Finding the pressure that gives BP (zinc blende) the wanted elastic constant C44

Here's a search for the pressure at which BP (zinc blende) has an elastic constant C44 of 206 GPa (tolerance 2 GPa). All runs are PBEsol, done in VASP. Runs are limited to 0, 5, 10 and 20 GPa, and no other settings are available.

At 0 GPa, the first calculation comes out at 188 GPa. Since the first run used an extreme setting and its value was too low, the search can only move one way from there. The next run, with 5 GPa, gave 197 GPa. A straight line through the last two runs hits the target at about 10.0 GPa. The nearest setting available is 10 GPa, which gives 206 GPa. That sits within the tolerance of the target, so no further runs are needed. Total: three runs.

For reference, this table lists every run from above in the order they were done.

| pressure (GPa) | C44 (GPa) |
|---|---|
| 0 | 188 |
| 5 | 197 |
| 10 | 206 |